# Locating a crystal with a chosen ionisation energy among films that contain oxygen

Our target is an ionisation energy of 5.657 eV, within 0.100 eV, among 14 films that contain oxygen. Candidates are calculated one at a time with PBE in GPAW. We start from the mean nearest-neighbour distance values of the candidates, which earlier calculations have already provided.

| candidate | crystal structure | film | mean nearest-neighbour distance (Å) |
|---|---|---|---|
| Cu2O(111) | Pn-3m | 7.4 Å | 1.87 |
| In2Ge2O7(110) | C2/m | 10.6 Å | 1.86 |
| Al2O3(0001) | R-3c | 8.7 Å | 1.81 |
| CdO(110) | zinc blende | 3.6 Å | 2.09 |
| KNa2AuO2(001) | Pnnm | 5.9 Å | 2.23 |
| HfSiO4(010) | Cmmm | 9.8 Å | 1.88 |
| MgCdO2(110) | P4/mmm | 9.2 Å | 2.19 |
| ZrTiO4(100) | I-4m2 | 3.9 Å | 1.91 |
| ZrO2(100) | P4_2/nmc | 9.1 Å | 2.06 |
| GeO2(100) | rutile | 6.7 Å | 1.87 |
| BiVO4(001) | I4_1/a | 8.8 Å | 1.84 |
| ZnSnO3(001) | C2/m | 6.0 Å | 1.95 |
| ZrHfO4(010) | Pc | 15.9 Å | 2.03 |
| Ta2O5(010) | Pmmn | 19.7 Å | 1.93 |

Earlier work on films that contain oxygen shows that their mean nearest-neighbour distance and ionisation energy mostly move in opposite directions: a larger mean nearest-neighbour distance tends to mean a lower ionisation energy. This informs our choice.

We begin with In2Ge2O7(110), whose ionisation energy comes out at 7.386 eV. The result exceeds the target, which points to a larger mean nearest-neighbour distance. We therefore take ZrHfO4(010) (2.03 Å) and obtain 7.214 eV. To bring the result down, we pick a crystal with a larger mean nearest-neighbour distance, namely KNa2AuO2(001) (2.23 Å), and obtain 3.193 eV. The last two results, joined by a straight line, suggest a mean nearest-neighbour distance of about 2.11 Å. Among the remaining crystals, CdO(110) with 2.09 Å is closest. Its result is 5.704 eV. This is within the tolerance of the target value, so this crystal is the one we were looking for, found after four runs.